The question here is at which thickness of a film with (010) faces the density of states near the Fermi level of MoP2 (Cmc2_1) reaches 0.262 states/eV per atom, within 0.009 states/eV per atom. I answered it with PBEsol calculations in GPAW. Only a fixed set of settings could be run, namely 5.6, 11.1, 16.7 and 22.3 Å.

I began at 5.6 Å, which gave 0.599 states/eV per atom. Since the first result, taken at the outermost setting, was too high, only one direction was left to explore. The next run used 16.7 Å and returned 0.244 states/eV per atom.

With the target bracketed by 5.6 Å and 16.7 Å, I chose 11.1 Å, which lies in between, and obtained 0.267 states/eV per atom. With this value inside the tolerance, I ended the search, having made three runs.

All of the calculations discussed above are summarised in the following table in order of execution.

```
thickness (Å)  DOS within 0.2 eV of the Fermi level (states/eV per atom)
5.6                                                                0.599
16.7                                                               0.244
11.1                                                               0.267
```